We have 11 elemental crystals. We look for one with a maximum zone-centre phonon frequency without LO shift of 138.54 cm⁻¹, within 20.00 cm⁻¹. Each candidate is calculated separately with optB86b-vdW, using VASP.

Earlier calculations give the volume per atom of each candidate. They are listed below.

```
candidate  structure  volume per atom (Å³)
Zr               hcp                 22.84
Ag               hcp                 17.17
C            diamond                  5.69
Si           diamond                 20.29
Sn          I4_1/amd                 27.71
Ru               hcp                 13.48
Te            P3_221                 33.35
S             P3_221                 23.82
Ge           diamond                 23.94
Se            P3_221                 25.21
Pd               hcp                 14.95
```

Earlier results for elemental crystals show that those with a larger volume per atom mostly have a lower maximum zone-centre phonon frequency without LO shift. We use this to choose the next candidate.

We start with Ru. The result is 259.75 cm⁻¹. Too high. We move to a larger volume per atom and choose Ag (17.17 Å³). This gives 171.40 cm⁻¹. Draw a straight line through the last two points. It meets the target near a volume per atom of 18.54 Å³. The closest remaining candidate is Si (20.29 Å³). The result is 504.38 cm⁻¹. The value for Si went away from the target. The volume per atom is clearly not the only factor. The search continues. We are too high. A crystal with a larger volume per atom should help. Sn has 27.71 Å³ and gives 128.67 cm⁻¹. This is the crystal sought. We found it after four runs.